On the shear strain between [1-100] and [11-20] at which GaInP2 (P3m1) attains a set minimum direct gap

The shear strain between [1-100] and [11-20] is to be found at which GaInP2 (P3m1) has a minimum direct gap of 0.49 eV, within 0.01 eV. Calculations are done with PBEsol in VASP. The available settings are limited to 0, +1.8, +3.6 and +5.4 %.

The first run is made at 0 %. Result: 0.61 eV.

The result from the first run, made at one end of the settings, is too high. The search is thus confined to one side, and +1.8 % follows. The value obtained is 0.55 eV.

A linear estimate from the last two runs puts the target near +3.6 %. The closest setting available is +3.6 %, which gives 0.49 eV.

This is within the tolerance of the target, and the search ends.